## Candidate search by minimum direct gap across sheets that contain sulfur

Question: which of 11 sheets that contain sulfur has a minimum direct gap of 0.437 eV, within 0.050 eV? The minimum direct gap is calculated for one candidate at a time with rev-vdW-DF2 in VASP.

From earlier calculations, the mean nearest-neighbour distance of each candidate is:

```
candidate,form,mean nearest-neighbour distance (Å)
GeS,5 layers,2.4513
MoS2,4 layers,2.4089
Pb3SO6,2 layers,1.8826
Sn2SeS3,3 layers,2.6169
Hf2Se3S,3 layers,2.6059
Ga4TeSeS2,2 layers,2.4474
Zr2Se3S,2 layers,2.6267
HfPtSe2S2,single layer,2.4802
Ga3In3Se4S2,2 layers,2.4971
SnS2,2 layers,2.5923
W2SeS3,3 layers,2.4348
```

Earlier results for sheets that contain sulfur show that those with a larger mean nearest-neighbour distance mostly have a smaller minimum direct gap. This guides the choice of candidates.

1. First up is HfPtSe2S2, at 0.885 eV.
2. Next, Sn2SeS3, picked for its larger mean nearest-neighbour distance of 2.6169 Å because the last value was too high. It returns 0.861 eV.
3. With the result too high, the search moves to Zr2Se3S, whose mean nearest-neighbour distance is 2.6267 Å, a larger value. It yields 0.449 eV.

That matches the target of 0.437 eV, and the search ends after three runs.